The aim is to find, among 12 crystals of space group Pm-3n, one whose minimum optical phonon frequency is 129.0 cm⁻¹ within 4.0 cm⁻¹. Candidates are done one at a time, with PBEsol in Quantum ESPRESSO.

The candidates and their mean nearest-neighbour distances from earlier calculations are listed in the table.

| candidate | mean nearest-neighbour distance (Å) |
|---|---|
| AlW3 | 2.5493 |
| Mo3Si | 2.4995 |
| Hf3Ge | 2.7656 |
| V3Si | 2.3930 |
| Zr3Au | 2.8041 |
| Ta3Au | 2.6634 |
| V3Sn | 2.5216 |
| IrMo3 | 2.5412 |
| V3Ge | 2.4212 |
| V3Sb | 2.5071 |
| V3Co | 2.3611 |
| Cr3Si | 2.2979 |

Earlier results on crystals of space group Pm-3n give a trend. Where the mean nearest-neighbour distance is larger, the minimum optical phonon frequency is mostly lower. The choice of candidate follows it.

1. The search starts with Hf3Ge, whose minimum optical phonon frequency is 74.5 cm⁻¹.
2. Since this falls short of the target, the search moves to a smaller mean nearest-neighbour distance. AlW3 has 2.5493 Å and gives 126.4 cm⁻¹.

Its value meets the target of 129.0 cm⁻¹. This is the crystal that was looked for.